Target formation energy for ScZrHg6 (P-6m2) and the share of Hg replaced by Ag that yields it

This entry searches for the share of Hg replaced by Ag at which ScZrHg6 (P-6m2) has a formation energy of -0.272 eV/atom, within 0.007 eV/atom. All runs use PBEsol in the unnamed code. Runs are available only at 0, 16.7, 50, 83.3 and 100 %.

Starting at 0 % gives -0.286 eV/atom. Since the first value was too low and came from an end setting, the search can only move one way. It moves to 50 %, which gives -0.225 eV/atom.

A linear estimate from the last two runs puts the target at about 11 %. The next run is at 16.7 %, the nearest setting. Result: -0.268 eV/atom. This meets the target of -0.272 eV/atom. No further runs.